### Screening crystals of space group Cmc2_1 for a target band gap

We screen 12 crystals of space group Cmc2_1 for a band gap of 2.7 eV, within 0.1 eV, calculating one candidate after another with PBEsol in Quantum ESPRESSO 7.5. The table lists the formation energy of the candidates, taken from earlier calculations.

| candidate | formation energy (eV/atom) |
|---|---|
| BaSrCdP2 | -0.95 |
| Cs2S3 | -0.89 |
| Ga2InSb3 | -0.09 |
| Na2GeO3 | -1.83 |
| BaSrHgP2 | -0.90 |
| NbAlO4 | -2.69 |
| BaSnPbO4 | -1.86 |
| HfSi2C3 | -0.20 |
| BaSrZnP2 | -0.96 |
| Ti2SeN2 | -1.23 |
| BaSrSnO4 | -2.42 |
| Li2FeSe3 | -0.57 |

In crystals of space group Cmc2_1, earlier results link a higher formation energy mostly to a smaller band gap. This trend guides which candidate comes next. First, NbAlO4 is calculated: 3.2 eV. To lower the result, BaSrSnO4 is chosen for its higher formation energy of -2.42 eV/atom. It gives 2.8 eV. This is within tolerance of the target, 2.7 eV, so this crystal is the one sought. The search took two runs.